Using PBE in GPAW 26.7.0, calculate the effective electron mass of 9 crystals of space group Cmc2_1 one by one until one comes to 0.877 mₑ within 0.020 mₑ. Previously calculated band gap per candidate:

| candidate | band gap (eV) |
|---|---|
| Cs2S3 | 1.35 |
| Cs2Se3 | 0.76 |
| Ag2GeS3 | 0.37 |
| TaTlO4 | 0.86 |
| Zn3TeO2 | 0.39 |
| K3SbS4 | 2.15 |
| CsKTe3 | 0.44 |
| Cs2Te3 | 0.53 |
| AlB2N3 | 4.14 |

Earlier results for crystals of space group Cmc2_1 show that those with a larger band gap mostly have a larger effective electron mass. Used this to choose the next candidate. Began with Cs2Te3 and got 0.495 mₑ. Too low, so next a crystal with a larger band gap: Cs2S3 (band gap 1.35 eV), which gives 0.714 mₑ. Linear estimate from the last two results: target near a band gap of 1.96 eV. Closest remaining candidate is K3SbS4 (2.15 eV). Result: 0.573 mₑ. The result for K3SbS4 moved away from the target, against the rule of thumb, so band gap is not all that counts. Carrying on. Since the last result is too low, tried AlB2N3 (a larger band gap, 4.14 eV) and got 0.881 mₑ. Match found: this is the crystal that was looked for. Search closed.